We seek the pressure at which the isotopically pure lattice thermal conductivity at 300 K of FeSe2 (Pnnm) equals 39.11 W/(m K) to within 0.50 W/(m K). The calculations use PET-OMat-S as implemented in UPET 0.3.1. Runs are limited to 0, 2, 4 and 6 GPa, and no intermediate settings are available.

A first calculation is made at 6 GPa and gives 42.90 W/(m K).

At the extreme setting used first, the value was too high. Settings on one side are therefore the only ones left, and 4 GPa was tried next. It gave 39.30 W/(m K).

With this, the target of 39.11 W/(m K) is met within the tolerance, and the search stops here.